We now ask at which strain along [001] under uniaxial stress the band gap of Mn2TeSe (P4/mmm) reaches 0.64 eV, to within 0.01 eV, and we answer this with calculations using rSCAN in GPAW 26.7.0. Before these calculations were made, the crystal structures had been relaxed with a different method, r2SCAN. The calculations, however, can be carried out only at -3, -1.5, 0, +1.5 and +3 %, so any answer has to come from among these settings.

Our first run is made at -1.5 % and returns 0.76 eV. We are above the target and need a second point to see which way to go. At 0 % the calculation gives 0.70 eV. A linear estimate from the last two runs places the target near +1.5 %. The nearest setting we can use is +1.5 %, and there the calculation gives 0.65 eV. That falls within the tolerance, so no further runs are needed, and the search is complete after three runs.